# Screening crystals of space group P3m1 for a specified mean nearest-neighbour distance

A crystal with a mean nearest-neighbour distance of 2.4189 Å, within 0.0300 Å, was sought among 13 crystals of space group P3m1. The mean nearest-neighbour distance was calculated for one candidate after another with MACE-MPA-0+D3(BJ) in MACE. Below, each candidate is given with its mean atomic mass, which was known in advance.

```
candidate	mean atomic mass (u)
MgCdSe2	73.66
Al2SbP	51.67
Al2GaSb3	81.49
In8P7N	71.84
ScAl2InN4	33.72
GaIn5N6	60.66
PtSnSe2S2	89.31
GaBSbP	58.32
AlIn3Bi4	150.92
AlIn3P4	61.92
WMoTe2SeS	107.67
Al2GaN3	27.62
In3AsP2	80.22
```

Earlier results for crystals of space group P3m1 show that those with a higher mean atomic mass mostly have a larger mean nearest-neighbour distance, and this was used to guide the choice of candidates. The first calculation was done for Al2GaSb3 and gave a mean nearest-neighbour distance of 2.6545 Å. Too high a result was obtained, and the next candidate, Al2SbP, was picked for its lower mean atomic mass of 51.67 u. Its result is 2.4360 Å. This lies within the tolerance, and the search was stopped after two runs, with this crystal as the result.